## Finding the right strain along [0001] under uniaxial stress for a chosen mean nearest-neighbour distance in Al2In3P5 (R3m)

The goal is a mean nearest-neighbour distance of 2.452 Å for Al2In3P5 (R3m), give or take 0.001 Å. The question is what strain along [0001] under uniaxial stress gets there. We use PBEsol calculations in Quantum ESPRESSO to find out. Runs were possible at a fixed set of settings only. These were 0, +0.8, +1.6 and +2.4 %.

At 0 %, the calculation gives 2.441 Å. The current value is too low. Here the physics helps, since stretching a crystal usually moves its atoms apart. The next setting is therefore +1.6 %. It gives 2.452 Å. That is within the tolerance, and the search ends.